This experiment searches 10 films with (11-20) faces that contain oxygen for an ionisation energy of 1.954 eV, with a tolerance of 0.200 eV. The ionisation energy of each candidate is obtained separately with r2SCAN in VASP. The table below lists the mean nearest-neighbour distance of each candidate, taken from earlier calculations.

```
candidate	crystal structure	film	mean nearest-neighbour distance (Å)
CsClO3(11-20)	R3m	9.5 Å	1.8258
SrZrO2(11-20)	R3m	7.3 Å	2.0993
ScAlO3(11-20)	R3c	7.6 Å	1.8935
LiTaO2(11-20)	P6_3/mmc	5.8 Å	1.9584
GaInO3(11-20)	R3c	7.9 Å	1.9402
KIO3(11-20)	R3m	6.2 Å	1.9874
Cs2O(11-20)	R-3m	8.2 Å	2.6714
NaLaO2(11-20)	R-3m	7.2 Å	2.2678
NaSbO3(11-20)	R-3	5.3 Å	1.9867
CuRhO2(11-20)	R-3m	9.2 Å	1.8732
```

Earlier results for films with (11-20) faces that contain oxygen show that those with a larger mean nearest-neighbour distance mostly have a lower ionisation energy. This guides the choice of candidates.

The calculation of LiTaO2(11-20), as first candidate, yields 3.027 eV. Above target. Next: SrZrO2(11-20), larger mean nearest-neighbour distance (2.0993 Å). Result: 2.633 eV. Joining the two latest results by a straight line places the target near a mean nearest-neighbour distance of 2.3421 Å. NaLaO2(11-20), with 2.2678 Å, is the nearest remaining candidate and yields 3.844 eV. The outcome for NaLaO2(11-20) runs counter to the expected tendency. Clearly more than the mean nearest-neighbour distance matters here. The search is continued. Since the value lies above the target, Cs2O(11-20) is chosen for its larger mean nearest-neighbour distance of 2.6714 Å. Its result is 1.999 eV. This is the crystal that was sought, and the search ends.